**Screening crystals that contain phosphorus by volume per atom**

One at a time, 12 crystals that contain phosphorus are calculated with revPBE in ABINIT until one shows a volume per atom of 15.31 Å³, within 0.60 Å³. The following table gives the known mean atomic mass of each candidate.

| candidate | mean atomic mass (u) |
|---|---|
| NbP (I4_1md) | 61.94 |
| NbP (NiAs type) | 61.94 |
| InP (zinc blende) | 72.90 |
| B2PN (R3m) | 16.65 |
| NbP (WC type) | 61.94 |
| Al2PN (R3m) | 24.74 |
| GaP (wurtzite) | 50.35 |
| BP (zinc blende) | 20.89 |
| GaP (zinc blende) | 50.35 |
| InP (wurtzite) | 72.90 |
| NbP (zinc blende) | 61.94 |
| GaP (rock salt) | 50.35 |

Among crystals that contain phosphorus, a higher mean atomic mass has mostly gone with a larger volume per atom in earlier results, and this guides the search.

The first candidate is NbP (I4_1md), and its volume per atom comes out as 16.16 Å³.

With the result above the target, GaP (wurtzite) is chosen for its lower mean atomic mass of 50.35 u. It gives 21.30 Å³.

With GaP (wurtzite), the result moved further from the target, against the guide, so the mean atomic mass alone does not settle the matter. The search goes on. Next, because the value is too high, comes Al2PN, whose mean atomic mass of 24.74 u is lower. Its result is 15.37 Å³.

Since this is within the tolerance of the target value, this crystal is the one that was looked for, found after three runs.